In this example we have 11 crystals that contain lanthanum and want to find one whose elastic constant C12 is 98.95 GPa, within 3.00 GPa. The elastic constant C12 is calculated for one candidate at a time, using PET-OMat-S in UPET.

Earlier calculations have already provided the mean nearest-neighbour distance for every candidate, as shown in the table below.

```
candidate   structure  mean nearest-neighbour distance (Å)
LaAlO3           R-3c                                 2.04
SrLaBi         I4/mmm                                 3.48
LaGdAu4         F-43m                                 3.03
LaCeFe2Ge2       P4mm                                 2.60
NaLi2LaP2       P-3m1                                 2.69
NaLaBiI        P4/mmm                                 3.31
La2TiVO6        Fm-3m                                 2.12
LaMgGa          P-62m                                 3.03
La2Sn        P6_3/mmc                                 3.34
LaPb2BiO6         R-3                                 2.27
La3MnAl2O9     P4/mmm                                 2.07
```

To choose among the candidates, we rely on earlier results for crystals that contain lanthanum. In those, a larger mean nearest-neighbour distance has mostly been accompanied by a lower elastic constant C12.

We begin with NaLi2LaP2, whose elastic constant C12 comes out as 26.06 GPa. That falls short of the target, so we move to a smaller mean nearest-neighbour distance and calculate LaAlO3 (2.04 Å). The result is 108.24 GPa. A linear estimate from the last two results gives a mean nearest-neighbour distance of about 2.11 Å. The closest remaining candidate is La2TiVO6, at 2.12 Å. The result is 106.32 GPa. To bring the value down toward the target, we pick a crystal with a larger mean nearest-neighbour distance, namely LaPb2BiO6 with 2.27 Å. It yields 68.98 GPa. At this point the search has come to an end without a match. Judging from the results so far and the rule that guided the search, the crystal we are looking for should have a mean nearest-neighbour distance between 2.12 Å and 2.27 Å. However, none of the candidates we have not yet tried falls in that range, so there is nothing left to test. The closest result we obtained was that of La2TiVO6, at 106.32 GPa, after four runs in total.